Using PBE in FLEUR, we calculate the band gap of 10 crystals of space group R-3m that contain chlorine one by one until one reaches 1.7 eV within 0.2 eV. The crystal structures were relaxed beforehand with PBEsol. The candidates and their known mean atomic masses are listed below.

```
candidate     mean atomic mass (u)
Sr2NCl                          56
Mg2NCl                          25
K2BrCl                          48
Ga2SbCl                         74
Cs2Pb2Br3Cl3                   103
Li3AgCl4                        34
CsKCl2                          61
CuAgCl2                         61
Ag2HCl                          63
CsMgCl3                         53
```

For crystals of space group R-3m that contain chlorine, earlier results link a higher mean atomic mass mostly to a smaller band gap. The next candidate is chosen accordingly.

The first candidate is CsMgCl3, with a band gap of 5.1 eV.

The result is above the target, so the next candidate has a higher mean atomic mass. Cs2Pb2Br3Cl3, at 103 u, gives 1.7 eV.

This crystal fits the target within tolerance, so the search stops here.